Finding the share of Sn replaced by Ge that gives SnC (wurtzite) the wanted mean nearest-neighbour distance

At which share of Sn replaced by Ge does the mean nearest-neighbour distance of SnC (wurtzite) reach 2.06 Å, within 0.01 Å? We answer this with LDA calculations in CP2K 2026.2. We pick the answer from 0, 16.7, 50, 83.3 and 100 %, because those are the only settings we can run.

The first run, at 0 %, gives 2.14 Å.

Our first run sits at an extreme setting, and its value comes out too high. Only settings on one side remain, so we try 16.7 % next, which gives 2.06 Å.

This lies within the tolerance, so the search stops here after two runs.